The task is to find the biaxial strain in the (0001) plane at which LaYAl2O6 (R32) has an effective electron mass of 1.34 mₑ, within 0.10 mₑ. Calculations with PBE in CP2K provide the answer. The structures come from an earlier relaxation with PBEsol, not with the method used here. Only the settings -1.6, -0.8, 0 and +0.8 % are available for runs.

The search begins at -1.6 %, which gives 1.04 mₑ. Since the first run sits at an end of the available range and falls short of the target, the search continues on the one side that is left. The next run uses 0 % and gives 1.74 mₑ. A linear estimate from the last two runs points to about -0.91 %. You take the closest setting, -0.8 %, and get 1.53 mₑ. No setting reaches the target of 1.34 mₑ. The neighbouring settings -1.6 % and -0.8 % give results on either side of it, but neither lies within the tolerance. The closer one is -0.8 %, with 1.53 mₑ. A straight line between the two results crosses the target at about -1.11 %.